This search covers 10 crystals of space group P-43m that contain phosphorus, and the aim is a maximum zone-centre phonon frequency without LO shift of 276 cm⁻¹ within 20 cm⁻¹. Candidates are calculated one by one with GFN1-xTB in tblite. For each candidate, the volume per atom is already known from earlier calculations:

```
candidate	volume per atom (Å³)
Al4SbP3	22.099
In4SbP3	28.230
Al4As3P	21.546
B4PN3	7.383
InB3P4	15.568
In4As3P	27.655
Ga4As3P	23.594
Al4AsP3	21.426
Al3InP4	22.638
B4P3N	10.338
```

In earlier results for crystals of space group P-43m that contain phosphorus, the maximum zone-centre phonon frequency without LO shift is mostly lower where the volume per atom is larger. This is used to choose the next candidate.

Starting with Al4As3P, the calculation gives 386 cm⁻¹.

The value lies above the target, so the search turns to a larger volume per atom and takes Al3InP4, at 22.638 Å³. This gives 360 cm⁻¹.

Too high. Next comes Ga4As3P, whose volume per atom is larger, at 23.594 Å³, and its result is 289 cm⁻¹.

Its value matches the target of 276 cm⁻¹ within the tolerance, so the search ends here.